At which strain along [100] under uniaxial stress does the volume per atom of Al2GaAs3 (Imm2) come to 22.714 Å³, within 0.020 Å³? The question is addressed by calculations with PBEsol, carried out in GPAW. Runs can be carried out at -3.6, -2.4, -1.2 and 0 %, and at no other settings.

Starting at 0 %, the calculation returns 22.990 Å³. Given that stretching a crystal usually gives it more volume, and that the present value is too high, the setting −1.2 % follows. Its result is 22.852 Å³.

Drawing a straight line through the two most recent results puts the target near −2.4 %. The closest setting that can be used, −2.4 %, yields 22.708 Å³. Since the target of 22.714 Å³ is met within the tolerance, the search stops here.

The following table collects every run described in this article, arranged in the sequence in which it was performed.

```
strain (%)  volume per atom (Å³)
0                         22.990
−1.2                      22.852
−2.4                      22.708
```